Question: which of 14 crystals of space group I-4m2 has a minimum direct gap of 3.94 eV, within 0.10 eV? The minimum direct gap is calculated with r2SCAN in GPAW, one candidate at a time. The geometries come from an earlier relaxation with PBEsol.

The mean atomic mass of each candidate is already known:

<table>
<tr><th>candidate</th><th>mean atomic mass (u)</th></tr>
<tr><td>HfTiO4</td><td>48.4</td></tr>
<tr><td>TaAlO4</td><td>45.3</td></tr>
<tr><td>Ga2InAs3</td><td>79.8</td></tr>
<tr><td>AlGa2N3</td><td>34.7</td></tr>
<tr><td>AlGa2As2P</td><td>57.9</td></tr>
<tr><td>Al2GaN3</td><td>27.6</td></tr>
<tr><td>Al2InP3</td><td>43.6</td></tr>
<tr><td>In3As2P</td><td>87.5</td></tr>
<tr><td>AlGa2P3</td><td>43.2</td></tr>
<tr><td>Si5Ge</td><td>35.5</td></tr>
<tr><td>CaLiGaP2</td><td>35.7</td></tr>
<tr><td>AlGa2As3</td><td>65.2</td></tr>
<tr><td>AlGa2Sb3</td><td>88.6</td></tr>
<tr><td>Al3AsP2</td><td>36.3</td></tr>
</table>

The choice rests on earlier results for crystals of space group I-4m2. In these, the minimum direct gap mostly falls as the mean atomic mass rises. AlGa2N3 is calculated first. It gives 3.08 eV. The result is below the target. So the next pick is Al2GaN3, with a lower mean atomic mass of 27.6 u. It gives 3.89 eV. That is close enough to 3.94 eV. This crystal is the answer.